## Selecting from films that contain oxygen by band gap

The target is a band gap of 2.971 eV, within 0.100 eV. The candidates are 13 films that contain oxygen. Each is calculated in turn with PBEsol in the unnamed plane-wave code. Earlier calculations give the mean nearest-neighbour distance of each candidate. The table lists these values.

```
candidate,crystal structure,film,mean nearest-neighbour distance (Å)
LaTaSiGeO8(100),I-4m2,10.4 Å,1.780
Nb3W3Se2O10(100),–,"10 Å, Se at the surface",2.052
Mg2Sc6O(111),Fm-3m,15.6 Å,2.411
ZnO(110),P4_2/mnm,9.8 Å,1.898
CdCoO2(10-10),R-3m,4.4 Å,1.966
CsSeO4(001),I4_1/amd,10.9 Å,1.894
HfVO4(001),P2_1,14.9 Å,1.959
W2CO(11-20),P3m1,5.9 Å,1.962
MgZnO2(010),Pmc2_1,5.6 Å,1.891
SrCaO4(100),I422,12.1 Å,1.814
Cs2O(001),Pnnm,8.4 Å,2.729
MgTa2O6(110),Pmn2_1,8.9 Å,1.873
Si2N2O(010),–,"8 Å, N at the surface",1.648
```

Earlier results for films that contain oxygen show a pattern. Those with a larger mean nearest-neighbour distance mostly have a smaller band gap. This guides the choice.

1. First candidate: ZnO(110), with a band gap of 1.115 eV.
2. This is too low. So a crystal with a smaller mean nearest-neighbour distance comes next. That is Si2N2O(010), with a mean nearest-neighbour distance of 1.648 Å. It gives 3.014 eV.

The result meets 2.971 eV. So this crystal is the answer.